Sought here is the biaxial strain in the (100) plane that gives TiSiO4 (I4_1md) a volume per atom of 9.412 Å³ within 0.020 Å³. The values come from MACE-MPA-0 in MACE. At settings other than -1.5, -0.75, 0, +0.75 and +1.5 %, no runs can be done.

The search begins at 0 %, with a result of 9.312 Å³. So far the result is too low. Because stretching a crystal usually gives it more volume, the search turns to +1.5 %. The run there gives 9.530 Å³. From the last two results, a straight line suggests roughly +0.69 %. The nearest choice is +0.75 %, which gives 9.421 Å³. This falls within the tolerance, so the search for 9.412 Å³ ends with three runs.